## Selecting from films with (001) faces a crystal of given electron affinity

Calculations with GPAW 26.7.0, using r2SCAN, are performed candidate by candidate in order to find which of 13 films with (001) faces has an electron affinity of 3.64 eV, within 0.20 eV. The band gap of every candidate is already known from previous calculations. The values are as follows.

<table>
<tr><th>candidate</th><th>crystal structure</th><th>film</th><th>band gap (eV)</th></tr>
<tr><td>BaSe(001)</td><td>rock salt</td><td>6.7 Å</td><td>2.532</td></tr>
<tr><td>MgO(001)</td><td>rock salt</td><td>12.6 Å</td><td>4.343</td></tr>
<tr><td>SrWO4(001)</td><td>I4_1/a</td><td>11.8 Å</td><td>4.764</td></tr>
<tr><td>GeO2(001)</td><td>P4_12_12</td><td>10.8 Å</td><td>2.778</td></tr>
<tr><td>Ag4WO4(001)</td><td>I4/mmm</td><td>9.7 Å</td><td>1.681</td></tr>
<tr><td>CaC2(001)</td><td>I4/mmm</td><td>12.7 Å</td><td>1.993</td></tr>
<tr><td>Ge(001)</td><td>diamond</td><td>8.5 Å, H-capped</td><td>1.603</td></tr>
<tr><td>SiO2(001)</td><td>rutile</td><td>6.7 Å</td><td>3.324</td></tr>
<tr><td>CaCl2(001)</td><td>Pnnm</td><td>4.1 Å</td><td>6.309</td></tr>
<tr><td>CdO(001)</td><td>rock salt</td><td>9.4 Å</td><td>0.244</td></tr>
<tr><td>RbCl(001)</td><td>rock salt</td><td>13.4 Å</td><td>5.483</td></tr>
<tr><td>SiGeO4(001)</td><td>P-42_1m</td><td>5.6 Å</td><td>3.712</td></tr>
<tr><td>GeSnO4(001)</td><td>I4_1/a</td><td>5.4 Å</td><td>2.017</td></tr>
</table>

Which candidate to try is decided with reference to films with (001) faces, for which earlier work shows that a larger band gap is mostly accompanied by a smaller electron affinity.

1. Starting with MgO(001), one obtains an electron affinity of 1.11 eV.
2. This is too low, so a crystal with a smaller band gap is taken next: Ag4WO4(001), whose band gap is 1.681 eV. It gives 3.74 eV.

This crystal therefore meets the requirement, and the search is complete.